**Search among crystals that contain carbon for a crystal with the wanted longitudinal speed of sound**

We are looking for a crystal with a longitudinal speed of sound of 6.42 km/s, give or take 0.07 km/s, among 9 crystals that contain carbon. Each candidate is calculated in turn with SevenNet-0, using SevenNet 0.13.0. Values of volume per atom already calculated for the candidates:

```
candidate          volume per atom (Å³)
Hf2Nb2C3 (I4/mmm)                  13.5
SiC (Imm2)                         10.5
WMo3C4 (Pmm2)                      10.5
Zr2TlC (P6_3/mmc)                  18.9
HfTaVC2 (R3m)                      12.8
W3Mo2C5 (P-6m2)                    10.5
ScTaC2 (R-3m)                      12.1
ZrHfCO (P4/mmm)                    12.3
CrW3C2N2 (Fmm2)                    10.1
```

The choice is steered by earlier results for crystals that contain carbon, in which volume per atom and longitudinal speed of sound mostly move in opposite directions, a larger volume per atom going with a lower longitudinal speed of sound.

The first candidate is ScTaC2, and its longitudinal speed of sound comes out as 6.86 km/s. As the result is above the target, the next candidate should have a larger volume per atom. Hf2Nb2C3, at 13.5 Å³, comes out at 5.93 km/s. A straight line through the last two results puts the target at a volume per atom of about 12.8 Å³. Of those left, HfTaVC2 (12.8 Å³) is nearest, and it gives 5.41 km/s. The rule of thumb fails for HfTaVC2, whose result is further off than before. So more than volume per atom is at work here. Carrying on. Since that is too low, ZrHfCO is run next for its smaller volume per atom (12.3 Å³). It gives 6.40 km/s. This crystal meets the target of 6.42 km/s, so no further candidates need checking.